This section searches for the biaxial strain in the (001) plane that brings the band gap of AlInCdO4 (Imma) to 1.456 eV, to within 0.010 eV, using PBE calculations in GPAW. For this question the available settings are -2.4, -1.2, 0, +1.2 and +2.4 %. No other values can be computed.

The result of the first run, at 0 %, is 1.392 eV.

With the result too low and only one point so far, a second run at -1.2 % is needed. It yields 1.458 eV.

The target, 1.456 eV, is reached within the tolerance, so the search ends.